Which of 10 crystals of four elements reaches a formation energy of −2.818 eV/atom, to within 0.100 eV/atom? Candidates are calculated in turn with SCAN in VASP 6.6.1. Earlier calculations provide the volume per atom of all candidates, as summarized below.

```
candidate   structure  volume per atom (Å³)
MgZrAl2O6      P4/mmm                 9.441
SrAl2SnO6       I-42m                10.256
NaAsCO            R3m                29.145
In4BiSbP2        Pmm2                30.573
BaSrHf2O6       Fm-3m                14.019
HfSnSO           P3m1                18.742
Al2BAsP2        I-4m2                17.996
AlBPN            P3m1                11.393
AlBAsN            R3m                12.323
SnPb3Te3Se     P4/mmm                32.372
```

Earlier results for crystals of four elements show that those with a larger volume per atom mostly have a higher formation energy, and this guides the choice of candidates.

1. First, In4BiSbP2 is calculated, giving a formation energy of −0.157 eV/atom.
2. Since the result exceeds the target, the next choice is AlBPN, whose volume per atom of 11.393 Å³ is smaller. It yields −0.922 eV/atom.
3. This is too high, so a crystal with a smaller volume per atom is next: MgZrAl2O6, with 9.441 Å³. It gives −3.044 eV/atom.
4. Joining the last two points by a straight line gives about 9.649 Å³ as the volume per atom for the target. Among those left, SrAl2SnO6 at 10.256 Å³ is nearest, with a result of −2.773 eV/atom.

This crystal is the one sought, which ends the search after four runs.